The task was to find the strain along [001] under uniaxial stress at which the band gap of SrSe (rock salt) reached 2.14 eV, within 0.01 eV. This was answered with calculations using revPBE in FLEUR. The geometries came from an earlier relaxation with PBEsol. Runs were limited to -2.4, -1.2, 0, +1.2 and +2.4 %, and the answer was sought among these settings only.

The first run, at 0 %, gave 2.24 eV.
The value was above the target. Since a single run gave no direction, we tried -2.4 % next, which gave 2.14 eV.
With this result inside the tolerance, the search was complete after two runs.